We search for the biaxial strain in the (0001) plane that brings the volume per atom of Ga2PN (P3m1) to 14.971 Å³. The tolerance is 0.040 Å³. All runs use PET-OMAD-S in UPET. The settings available for runs are -3.6, -2.4, -1.2 and 0 %, and no others.

At -3.6 %, the first run yields 14.688 Å³.

So far the result is too low. Since stretching a crystal usually gives it more volume, the next run uses -2.4 %. The result is 14.958 Å³. That is within the tolerance. The search ends at -2.4 %, with 14.958 Å³, after two runs.